We want the pressure at which MnBrN (P-6m2) has a lattice parameter c of 10.124 Å, give or take 0.030 Å. The runs below use rVV10 in VASP 6.6.1. You can't pick an arbitrary value here. Runs are possible only at 0, 1, 2, 3 and 4 GPa.

Starting at 4 GPa, the run gives 9.928 Å. At this point the result is too low. The physics helps here: pressure usually shortens the lattice parameters. So 3 GPa is the sensible next step, and it returns 10.019 Å.

From the last two results, a straight line hits the target at roughly 1.8 GPa. The nearest setting, 2 GPa, gives 10.128 Å. That meets the target within the tolerance, and the search ends here.